# Search among crystals that contain lead for a given Debye temperature

Problem: which of 10 crystals that contain lead has a Debye temperature of 269.5 K, within 10.0 K? The Debye temperature is calculated with PBEsol in the unnamed code, one candidate at a time.

The mean atomic mass is already known for each candidate and is listed below.

| candidate | structure | mean atomic mass (u) |
|---|---|---|
| Pb5Br8Cl2 | P4/n | 116.41 |
| TaAlPb2O6 | Fm-3m | 71.83 |
| Ge3Pb | P-4m2 | 106.27 |
| NaLi3PbO4 | P-1 | 35.00 |
| Sn3PbS4 | Pm-3m | 86.45 |
| BaGe2PbO6 | P4/mmm | 58.58 |
| CsRbPb2Cl6 | Pmn2_1 | 84.55 |
| Cs2GePbI6 | Fm-3m | 130.71 |
| Zn2GePbP4 | I-4 | 66.81 |
| CsRbPb2I6 | Pmn2_1 | 139.42 |

Among crystals that contain lead, a higher mean atomic mass has mostly gone with a lower Debye temperature in earlier results. The search uses this as a guide.

First candidate: CsRbPb2I6, with 102.9 K.

Too low. Next is a crystal with a lower mean atomic mass, namely Ge3Pb (106.27 u), which gives 222.2 K.

From the last two results, a straight line places the target near a mean atomic mass of 93.13 u. Nearest among those left: Sn3PbS4 (86.45 u). Result: 267.3 K.

Sn3PbS4 meets the target with 267.3 K, after three runs.